Finding the biaxial strain in its plane at which NbWS4 (single layer) reaches a wanted work function

At which biaxial strain in its plane does the work function of NbWS4 (single layer) reach 5.926 eV, within 0.005 eV? We answer this with PBE calculations in the unnamed code. Runs can be performed at -1.5, 0, +1.5 and +3 %, but not at any intermediate setting.

A first run at +1.5 % gives 5.957 eV. Too high so far. To see which way to move, we add a run at -1.5 %, giving 5.888 eV. Drawing a straight line through the latest two points puts the target near +0.2 %. At 0 %, the closest setting, the result is 5.926 eV. This is within the tolerance, so the search ends here after three runs.